Using SIESTA 5.4.2 with PBEsol+D3(BJ), we determine the pressure at which the mean nearest-neighbour distance of SiO2 (P3_121) comes to 1.615 Å, allowing a tolerance of 0.001 Å. Runs are limited to 0, 3, 6, 9 and 12 GPa, and no intermediate settings are available.

The first run, at 0 GPa, gives 1.629 Å.

So far the value is too high. It is known that pressure usually brings the atoms closer together. The search therefore moves to 6 GPa, which gives 1.621 Å.

The last step went the right way but not far enough, so the next run is at 12 GPa, further on. It gives 1.615 Å.

With this, the target of 1.615 Å is met within the tolerance, and the search stops here.

The following table collects all of these runs in the sequence in which they were performed.

```
pressure (GPa)  mean nearest-neighbour distance (Å)
0                                             1.629
6                                             1.621
12                                            1.615
```